Which of 10 crystals that contain strontium has a net spin moment per atom of 0.20 μB, within 0.01 μB? We calculate the net spin moment per atom with revPBE in SIESTA 5.4.2, one candidate at a time.

From earlier calculations, we already know the volume per atom of each candidate. They are listed here.

\begin{tabular}{lrr}
\hline
candidate & structure & volume per atom (Å³) \\
\hline
SrRu2PbO6 & Imm2 & 12.86 \\
Sr2VO4 & I4/mmm & 13.71 \\
Sr2MnCoO5 & P4/mmm & 12.99 \\
Sr2NbRuO6 & I4/m & 13.04 \\
BaSrRu2O6 & Imm2 & 13.16 \\
SrCaRu2O6 & Imm2 & 12.37 \\
Sr2VSbO6 & Pm & 16.87 \\
BaSrVSbO6 & Pm & 18.01 \\
BaSrZrRuO6 & F-43m & 14.02 \\
Sr2ZrRuO6 & I4/m & 13.58 \\
\hline
\end{tabular}

Among crystals that contain strontium, earlier results show that the net spin moment per atom is mostly smaller when the volume per atom is larger. This guides our choice of candidate.

We start with Sr2VSbO6. The calculation gives 0.07 μB. To bring the value up toward the target, we try BaSrZrRuO6, with a smaller volume per atom of 14.02 Å³. The result is 0.20 μB. This is within the tolerance of the target, so this crystal is the one we were looking for.